### Which biaxial strain in the (0001) plane gives NaNbO3 (R3m) the wanted minimum direct gap

Target: a minimum direct gap of 4.941 eV for NaNbO3 (R3m), within 0.009 eV. The biaxial strain in the (0001) plane is varied. Runs use G0W0@PBE in VASP. The crystal structures come from an earlier relaxation with PBE. Runs are available only at -1.5, -0.75, 0, +0.75 and +1.5 %.

At 0 %, the first run gives 4.899 eV. Too low. A second run at -1.5 % shows which way to go. It gives 4.816 eV. The last two runs, joined by a straight line, point to about +0.76 %. The closest available setting is +0.75 %, which gives 4.943 eV. That is close enough to 4.941 eV. Search done after three runs.

For reference, the table repeats all runs in the order they were carried out.

| strain (%) | minimum direct gap (eV) |
|---|---|
| 0 | 4.899 |
| -1.5 | 4.816 |
| 0.75 | 4.943 |